This section searches 9 crystals that contain selenium for a minimum direct gap of 1.74 eV ± 0.05 eV. Calculations use revPBE+D3(BJ) in VASP 6.6.1, one candidate at a time. Crystal structures were relaxed with PBE before these calculations. Known values of mean atomic mass for all candidates:

```
candidate,structure,mean atomic mass (u)
Cd2SeS,P3m1,84.0
Rb5CuSe3,P-62m,80.9
MgCdSeS,R3m,61.9
Rb5NaSe3,P-62m,76.4
Cd2SeS,C2/m,84.0
Rb5AuSe3,P-62m,95.7
Zn2SeS,R3m,60.4
MgZnSeS,P3m1,50.2
Rb5AgSe3,P-62m,85.8
```

Earlier results for crystals that contain selenium show that those with a higher mean atomic mass mostly have a smaller minimum direct gap. This guides the choice of candidates.

Zn2SeS is calculated first. Result: 1.48 eV. Too low. Next candidate with a lower mean atomic mass: MgZnSeS (50.2 u), result 1.78 eV. The result matches 1.74 eV, so this crystal is the one sought. The search ends after two runs.